We ask at which biaxial strain in the (001) plane the Drude plasma energy of TiSi2 (Fddd) reaches 5.37 eV, within 0.01 eV, and answer this with r2SCAN calculations in the unnamed code. Calculations are available only at the following settings: -2, -1, 0, +1 and +2 %.

The search opens with a run at 0 %, which gives 5.31 eV.

The value lies below the target. Since one run alone cannot show the direction, we try +2 % next and obtain 5.16 eV.

A linear estimate from the last two results places the target near −0.8 %. We therefore run at −1 %, the closest available setting, and obtain 5.37 eV.

This meets the target of 5.37 eV within the tolerance, which concludes the search after three runs.

The runs discussed so far are gathered below, arranged in the sequence in which they were performed.

| strain (%) | Drude plasma energy (eV) |
|---|---|
| 0 | 5.31 |
| 2 | 5.16 |
| −1 | 5.37 |